# Finding the biaxial strain in the (001) plane that gives SnS (Pnma) a chosen density

For SnS (Pnma), the task is to find the biaxial strain in the (001) plane at which the density equals 4.846 g/cm³ to within 0.004 g/cm³. The runs below are r2SCAN calculations done in VASP. The set of allowed settings is limited to -1.6, -0.8, 0, +0.8 and +1.6 %.

The search begins with a run at 0 %, which gives 4.893 g/cm³.

At this point the value is too high. It is known that stretching a crystal usually lowers its density, so the search moves to +0.8 %. The result there is 4.870 g/cm³.

If we draw a straight line through the last two results, it meets the target at roughly +1.63 %. We use the closest setting, +1.6 %, and obtain 4.844 g/cm³.

This is within the tolerance, so the search ends after three runs.